Screening crystals of space group P3m1 for a target value of the minimum optical phonon frequency

Using PBE in the unnamed code, the minimum optical phonon frequency is calculated for one candidate after another, in order to find which of 12 crystals of space group P3m1 reaches 50.1 cm⁻¹ within 1.0 cm⁻¹.

For each candidate, the bulk modulus has already been calculated. The values are as follows.

```
candidate	bulk modulus (GPa)
Zn3HgSe2S2	56.24
ZnCuS2	74.91
In2BSb2P	53.07
Mg2Cd4TeS5	49.21
Mg3ZnHg2S6	54.81
Al3GaIn2Sb6	43.00
GaInBAs3	64.56
GaB2Sb2As	70.16
GaInSb2	39.53
Zn2Cd4TeS5	52.93
AlGaInAs3	57.15
SiGe11	61.15
```

Earlier results for crystals of space group P3m1 show that those with a higher bulk modulus mostly have a higher minimum optical phonon frequency. This guides the choice of candidates. Starting with GaInBAs3, the calculated minimum optical phonon frequency is 44.5 cm⁻¹. Since the value is too low, a candidate with a higher bulk modulus is chosen, namely GaB2Sb2As (70.16 GPa). The calculation gives 48.8 cm⁻¹. The last two results suggest, by a linear estimate, a bulk modulus of about 71.85 GPa. ZnCuS2 is closest among those left, at 74.91 GPa. It yields 50.8 cm⁻¹. The search is thus complete: this crystal meets the requirement within the tolerance.